At which biaxial strain in the (100) plane does the in-plane stress of WMo (Cmmm) come to -5.3 GPa, within 1.0 GPa? Calculations with PET-OMat-S in UPET are used to answer this. Only the settings -2, -1, +1 and +2 % were available for the runs.

Starting at -2 %, the calculation gives -11.0 GPa. It is known that more stretching needs more tensile stress. With the current value too low, this points to +1 %, and the result there is 5.0 GPa. From a linear estimate through the last two runs, the target lies near -0.9 %, so the next run is at -1 %, the closest setting available. It gives -5.4 GPa. This is within the tolerance, and the search ends after three runs.

In the table below, the runs described so far are listed in the order in which they were carried out.

| strain (%) | in-plane stress (GPa) |
|---|---|
| -2 | -11.0 |
| 1 | 5.0 |
| -1 | -5.4 |